For Na2O (antifluorite), the question is which share of O replaced by Se brings the mean nearest-neighbour distance to 2.6866 Å, within 0.0300 Å. This is answered by calculations with PET-OMAD-S in UPET. Runs are limited to 0, 25, 75 and 100 %, and no intermediate settings are available.

Starting at 25 %, we obtain 2.5196 Å. Because this is below the target and one run cannot show the trend, a second run at 75 % is needed. It yields 2.6802 Å. The target value is thus reached within the tolerance, and the search ends at this point.